Goal: among 9 crystals with the half-Heusler structure, find one whose volume per atom is 26.086 Å³ within 0.200 Å³. Method: rSCAN calculations in GPAW 26.7.0, one candidate after another.

For every candidate, the mean atomic mass is already known. It is listed in the table below.

| candidate | mean atomic mass (u) |
|---|---|
| LuCdSn | 135.4 |
| ZnAlAu | 96.4 |
| ZrSeO | 62.1 |
| NbFeSb | 90.2 |
| YNiSb | 89.8 |
| HfPdGe | 119.2 |
| ScNiSb | 75.1 |
| ScPtSb | 120.6 |
| ScCuSn | 75.7 |

Among crystals with the half-Heusler structure, a higher mean atomic mass mostly goes with a larger volume per atom, as earlier results show. We use this to choose among the candidates. We start with ScCuSn, which gives 19.811 Å³. To raise the result, we choose a higher mean atomic mass. The candidate LuCdSn (135.4 u) gives 26.120 Å³. This matches the target of 26.086 Å³ within the tolerance, so this crystal is the one we are looking for.